**Biaxial strain in the (001) plane as a control on the band gap of Cs2TiCu2Se4 (P4_2/mcm)**

The aim is to find the biaxial strain in the (001) plane at which Cs2TiCu2Se4 (P4_2/mcm) attains a band gap of 1.14 eV, to within 0.01 eV. Calculations with PBEsol in GPAW provide the answer. Only the settings -3, -2, -1 and 0 % enter the calculations, so the answer must come from among them.

We begin at 0 % and obtain 1.31 eV. With the first run at the edge of the range and its value too high, every remaining candidate lies on one side. The search turns to -2 % and obtains 1.19 eV. The two most recent runs define a straight line that meets the target at about -2.8 %. The run at -3 %, the nearest available setting, gives 1.14 eV. The value now falls within the tolerance, which ends the search after three runs.